It is to be found which of 12 films that contain silicon reaches an ionisation energy of 6.07 eV to within 0.10 eV. For this, PBEsol calculations in CP2K 2026.2 are run on one candidate at a time. The structures used here had been relaxed beforehand with PBE. Below, the candidates are listed together with their band gap, known from earlier calculations.

```
candidate,crystal structure,film,band gap (eV)
Si2SO3(0001),–,"7 Å, S at the surface",2.702
Si4GeC3(010),Cm,8.1 Å,0.535
Si4GeSn(100),Imm2,"4.0 Å, H-capped",1.463
Si5PbC6(10-10),P31m,9.6 Å,1.568
SiGeO4(010),Cc,13.3 Å,1.244
HfTi2Si3C6(010),Cm,14.5 Å,0.482
Si2SeO3(0001),–,"7 Å, Se at the surface",2.242
MgSiO3(11-20),R3c,7.3 Å,3.346
Si2GeN4(010),P2_1/m,4.5 Å,0.581
SnSiO4(010),Cmmm,13.0 Å,1.388
SiO2(100),I4_1/amd,3.5 Å,5.140
Si2Ge3Sn(11-20),P3m1,"6.1 Å, H-capped",1.341
```

In choosing candidates, use is made of earlier results for films that contain silicon, in which a higher ionisation energy was mostly found where the band gap was larger.

A first calculation was made for Si2SO3(0001), giving 7.13 eV. Since the result was too high, Si5PbC6(10-10) was chosen next for its smaller band gap of 1.568 eV. A value of 6.05 eV was obtained. This crystal is therefore taken to be the one sought, and the search is concluded after two runs.